The question here is at which pressure the density of Mg3Zn2Be3S8 (C2/m) reaches 3.21 g/cm³, within 0.06 g/cm³. Calculations with PBE in VASP answer it. Keep in mind that we can only run the calculations at 0, 2, 4 and 8 GPa, so the answer has to be one of those settings.

Starting at 8 GPa, the value is 3.49 g/cm³. The current result is too high, and pressure raises the density. Putting those two together, the next setting to try was 4 GPa. It gave 3.31 g/cm³.

A straight line through the last two runs reaches the target at about 1.8 GPa. The nearest setting available is 2 GPa, which gives 3.02 g/cm³. The search ends without a match. The target of 3.21 g/cm³ falls between the results for the neighbouring settings 2 GPa and 4 GPa, and both miss it by more than the tolerance. 4 GPa comes closest, with 3.31 g/cm³. Interpolating linearly, the target would be reached at roughly 3.3 GPa.